For AlB3PN3 (Pmm2), we search for the pressure that gives a band gap of 1.402 eV within 0.010 eV. The runs use r2SCAN in Quantum ESPRESSO. The crystal structures were relaxed with PBE+D3(BJ) beforehand. Calculations are available only at 0, 1.5, 3 and 4.5 GPa.

The first run, at 0 GPa, gives 1.672 eV. The search began at an end of the available settings. That result exceeds the target. The next candidate is 3 GPa, on the only side left. It yields 1.482 eV. Drawing a straight line through the last two results points to about 4.3 GPa. At the nearest setting, 4.5 GPa, the result is 1.403 eV. This is within the tolerance of the target, so the search stops.